The search covers 13 crystals that contain lead. The target is a maximum zone-centre phonon frequency without LO shift of 724.9 cm⁻¹ with a tolerance of 30.0 cm⁻¹, and each candidate is calculated singly with SevenNet-l3i5 in SevenNet. The starting point is the volume per atom of each candidate, taken from earlier calculations. The table lists them.

| candidate | volume per atom (Å³) |
|---|---|
| Na2PbO2 (C2/c) | 20.605 |
| Sr2HfPbO6 (I4/m) | 14.570 |
| TaPb2AsS6 (C2/m) | 23.513 |
| Cd2PbS3 (Imm2) | 29.188 |
| Lu2Zn4CoPb4 (Pmm2) | 21.978 |
| TiAl2PbO6 (R32) | 10.492 |
| Ir6GePb (P-6m2) | 15.641 |
| Ba2PbBiS6 (C2/m) | 27.995 |
| Si3Pb3N8 (R3) | 13.224 |
| Ba2RuPbO6 (P4/mmm) | 15.093 |
| ZrTi2Pb3O9 (P4mm) | 14.502 |
| CrPb2 (P6_222) | 25.963 |
| Cu5AgPb2 (Amm2) | 16.857 |

Earlier work on crystals that contain lead links the volume per atom to the maximum zone-centre phonon frequency without LO shift inversely. Where the volume per atom is larger, the maximum zone-centre phonon frequency without LO shift mostly falls. This guides the selection.

1. For the first candidate, Ir6GePb, the maximum zone-centre phonon frequency without LO shift is 156.7 cm⁻¹.
2. Since the result is too low, a candidate with a smaller volume per atom is chosen. TiAl2PbO6 has a volume per atom of 10.492 Å³ and gives 780.4 cm⁻¹.
3. Since the result is too high, a candidate with a larger volume per atom is chosen. Si3Pb3N8 has a volume per atom of 13.224 Å³ and gives 883.2 cm⁻¹.
4. Contrary to the expected trend, Si3Pb3N8 takes the value further from the target. This shows that the volume per atom is not the only factor. The search continues. Since the result is too high, a candidate with a larger volume per atom is chosen. Ba2RuPbO6 has a volume per atom of 15.093 Å³ and gives 606.6 cm⁻¹.
5. A straight line through the last two results puts the target at a volume per atom of about 14.294 Å³. Of the remaining candidates, ZrTi2Pb3O9 comes nearest, with 14.502 Å³. It gives 895.4 cm⁻¹.
6. The result is above the target. Moving to a larger volume per atom leads to Sr2HfPbO6, whose volume per atom is 14.570 Å³. The calculation gives 728.9 cm⁻¹.

This is the crystal that was looked for. No further candidate needs to be examined.